## Pressure needed for a given volume per atom in CaSnB2O6 (R-3)

This entry records a search for the pressure at which CaSnB2O6 (R-3) attains a volume per atom of 10.131 Å³ to within 0.040 Å³, using PBEsol in VASP. Calculations for this entry are available only at 0, 3, 6 and 12 GPa.

A first calculation at 0 GPa returns 11.025 Å³. So far the result is too high. It is known that pressure lowers the volume per atom, so 3 GPa is the natural next step, and it gives 10.763 Å³. A linear estimate from the last two results puts the target near 10.2 GPa, so the next run is at 12 GPa, the closest setting available, and gives 10.138 Å³. The value is close enough to the target of 10.131 Å³, which ends the search after three runs.